This section determines the share of Sb replaced by Bi that brings the band gap of Ca4Sb2O (I4/mmm) to 2.286 eV, to within 0.008 eV, using PBE0@PBE as implemented in GPAW. All structures had first been relaxed using r2SCAN, and these calculations start from the relaxed geometries. Calculations are available only at the settings 0, 25, 50, 75 and 100 %.

The first run, at 50 %, gives 2.314 eV. The value is above the target, and one result alone does not indicate the direction to go. A second run at 100 % gives 2.263 eV. A straight line fitted to the previous two runs crosses the target at about 77 %. The next calculation uses the closest available setting, 75 %, and yields 2.301 eV. No setting satisfies the tolerance in this case. The results for 75 % and 100 %, which are neighbours among the available settings, bracket the target of 2.286 eV without either coming close enough. The best of them is 75 %, with 2.301 eV. On a straight line between the two results, the target corresponds to about 85 %.